Searching among crystals of space group P-62m for a chosen volume per atom

The task is to pick, from 11 crystals of space group P-62m, a crystal with a volume per atom of 16.01 Å³ within 0.30 Å³. We calculate the volume per atom with r2SCAN+rVV10 in VASP, one candidate at a time. The mean atomic mass of each candidate is already known and is listed below.

| candidate | mean atomic mass (u) |
|---|---|
| Al2GaB3P3N3 | 24.25 |
| GaBN2 | 27.14 |
| Ga5BN6 | 36.96 |
| GaPN2 | 32.18 |
| Ca3Ag3AsP2 | 64.52 |
| Al5BN6 | 19.15 |
| InBN2 | 38.41 |
| AlBN2 | 16.45 |
| Ti3Ir3Si2Ge | 94.34 |
| CaAgP | 59.64 |
| Ti3Pt3Si2Ge | 95.29 |

Since earlier results for crystals of space group P-62m show that a higher mean atomic mass mostly goes with a larger volume per atom, this trend serves as a guide in the search.

Starting with CaAgP, we obtain 19.70 Å³. Since the result is too high, we move to GaBN2, whose mean atomic mass of 27.14 u is lower. Its result is 11.23 Å³. From a linear estimate based on the last two candidates, a mean atomic mass of about 45.48 u should meet the target. The nearest remaining crystal is InBN2, with 38.41 u, and its result is 12.20 Å³. Here the search comes to an end without success. According to the guiding rule and the values computed so far, the wanted crystal should have a mean atomic mass from 38.41 u to 59.64 u, but no untried candidate lies in that range. The nearest result was that of CaAgP, 19.70 Å³.